Strain normal to the plane of SiO2 (Pna2_1) as a function of biaxial strain in the (001) plane

Runs with PBE in Quantum ESPRESSO 7.5 are used to find the biaxial strain in the (001) plane at which SiO2 (Pna2_1) reaches a strain normal to the plane of −0.22 %. A deviation of up to 0.03 % is accepted. The settings available for runs are -3, -1.5, +1.5 and +3 %, and no others.

A run at +1.5 % comes first. It gives −0.14 %.

So far the result is too high. Since a crystal that is stretched in a plane usually gets thinner across it, the next run uses +3 %. The result is −0.22 %. This is close enough to the target of −0.22 %. The search is complete.